The task is to find the biaxial strain in the (001) plane at which Li8S3O (Pm-3m) has a mean nearest-neighbour distance of 2.2862 Å, within 0.0020 Å. The calculations use PBE in the unnamed plane-wave code. The available settings are limited to 0, +0.75, +1.5 and +2.25 %.

The first run is at 0 % and gives 2.2647 Å. So far the value is too low. It is known that stretching a crystal usually moves its atoms apart. This points to +0.75 % as the next setting. The result is 2.2753 Å. By a straight line through the last two results, the target lies at about +1.52 %. The nearest setting available is +1.5 %. There the result is 2.2860 Å. The result is close enough to the target. No further runs are needed.

The runs, in the order in which they were made, are as follows.

| strain (%) | mean nearest-neighbour distance (Å) |
|---|---|
| 0 | 2.2647 |
| 0.75 | 2.2753 |
| 1.5 | 2.2860 |